We want the biaxial strain in the (010) plane at which ScNbSi2 (Pmn2_1) has a volume per atom of 15.694 Å³, give or take 0.040 Å³. I used PBEsol in VASP 6.6.1 to find it. Any run would have to use one of -2.4, -1.2, 0, +1.2 and +2.4 %.

At 0 %, the first result is 16.128 Å³. Right now the value is too high. Since stretching a crystal usually gives it more volume, I moved to -2.4 %. The value there is 15.699 Å³. That is close enough to the target of 15.694 Å³, and I stopped there.